# Search among crystals of four elements for a target band gap

Which of 13 crystals of four elements has a band gap of 1.811 eV, within 0.200 eV? To answer this, we calculated the band gap of the candidates one at a time, with r2SCAN in GPAW. Previous calculations provide the formation energy for all candidates, which are summarised in the table that follows.

| candidate | formation energy (eV/atom) |
|---|---|
| BaCaZr2O6 (Cmcm) | -3.55 |
| Li2HgSiTe4 (I-42m) | -0.55 |
| Be2GeSnBi4 (I-4) | 0.19 |
| K2SrC2O6 (R-3m) | -2.16 |
| ZrHf2TiO8 (P2) | -3.62 |
| SrLi4Se2Br2 (P4/mmm) | -1.69 |
| ZrHf2TiO8 (Cmmm) | -3.61 |
| Bi4Se3SI4 (Pm) | -0.57 |
| ZnAl4CdSe8 (C2) | -0.98 |
| Ge2SnS5O (P1) | -0.55 |
| Al2GaBN4 (Pmm2) | -1.03 |
| In2CuAuSn4 (P-3m1) | 0.00 |
| AlGa5In2As8 (Cm) | -0.45 |

For crystals of four elements, previous results indicate that the band gap tends to be smaller where the formation energy is higher, and the choice of the next candidate followed this trend.

The search opened with K2SrC2O6, which gave 4.504 eV. Since the value lay above the target, the next candidate was In2CuAuSn4, which has a higher formation energy of 0.00 eV/atom, and its calculation returned 0.000 eV. A straight line through the last two results puts the target at a formation energy of about -0.87 eV/atom. Of the remaining candidates, ZnAl4CdSe8 comes nearest with -0.98 eV/atom, and it gave 2.729 eV. Following a straight line through the previous two results, we looked for a formation energy near -0.65 eV/atom. The best match left was Bi4Se3SI4, with -0.57 eV/atom, and it gave 1.894 eV. The search therefore stopped with this crystal as the one being looked for.